This memo reports a search for the strain along [001] under uniaxial stress at which W3MoSi5Ge3 (Cm) has a transverse strain of -0.11 %, to within 0.02 %. All runs use PBE in GPAW. Only the following settings can be checked: -1.6, -0.8, +0.8 and +1.6 %.

Starting at -0.8 % yields 0.12 %. Current result: too high. It is known that a crystal that is stretched in one direction usually shrinks across it. That points to +0.8 %, which gives -0.11 %. That is within tolerance of the target, so the search stops here.